At which pressure does the band gap of BP (zinc blende) come to 1.15 eV, within 0.01 eV? We answered this with revPBE calculations in Elk. Structural relaxation had been done with PBEsol before these calculations. Only 0, 5, 10 and 20 GPa are available as settings for the runs.

The first run, at 0 GPa, gives 1.24 eV. An extreme setting was tried first. It gave a value that was too high, which left settings on one side only. The second run, with 5 GPa, gave 1.19 eV. The linear estimate is 9.0 GPa. The nearest setting we can use is 10 GPa. It gives 1.15 eV. The result is close enough to 1.15 eV, so no further runs were needed.